A crystal with a minimum direct gap of 5.5 eV, within 0.2 eV, was searched for among 9 crystals that contain silicon. To this end, the minimum direct gap was computed with SIESTA, using AM05, for one candidate at a time. The crystal structures had been relaxed beforehand with PBEsol. The following table gives the known mean atomic mass for each candidate.

```
candidate	structure	mean atomic mass (u)
ZrSi2O6	C2	27
Cd2SiSnO6	R3	47
Hf3Si3N8	R3	52
SiO2	P6_222	20
ZrHf2SiO8	Pmm2	50
Si3Ge5	Pm	56
Si2SnO6	C2	30
Hf5SiN8	R-3m	74
Si5Ge6Sn	Pmm2	58
```

Candidates were selected with the help of earlier results for crystals that contain silicon, which show that a higher mean atomic mass mostly coincides with a smaller minimum direct gap.

The search was started with SiO2, giving 5.9 eV. The result lay above the target. Accordingly, a candidate with a higher mean atomic mass was selected, namely ZrSi2O6 (27 u), which gave 5.5 eV. Agreement within the tolerance was thereby obtained, and the search among the crystals was ended after two runs.